Among 10 crystals that contain zirconium, a crystal with a formation energy of -2.385 eV/atom, within 0.080 eV/atom, was sought. Candidates were calculated one after another using PBE in VASP. Earlier calculations had already given mean nearest-neighbour distance for every candidate. These values are listed below.

```
candidate,structure,mean nearest-neighbour distance (Å)
ZrVSi,P4/nmm,2.62
ZrTa3Si8,Amm2,2.54
ZrVZn,Imma,2.67
ZrGeO4,Cmmm,1.96
Zr2NbN3,Cmcm,2.24
ZrTiGe2,Cmmm,2.67
ZrGeO4,I-4m2,1.95
ZrHfS3O,Immm,2.34
ZrNi,Cmcm,2.65
Zr3TiN4,Cmmm,2.24
```

Among crystals that contain zirconium, a larger mean nearest-neighbour distance had mostly gone with a higher formation energy in earlier results, and the choice was guided by this.

The first candidate was ZrNi, with a formation energy of -0.475 eV/atom. To bring the value down toward the target, ZrGeO4 (Cmmm) was taken next for its smaller mean nearest-neighbour distance of 1.96 Å. The result was -2.439 eV/atom. Its result lay close enough to the target of -2.385 eV/atom, so this was the crystal that was looked for.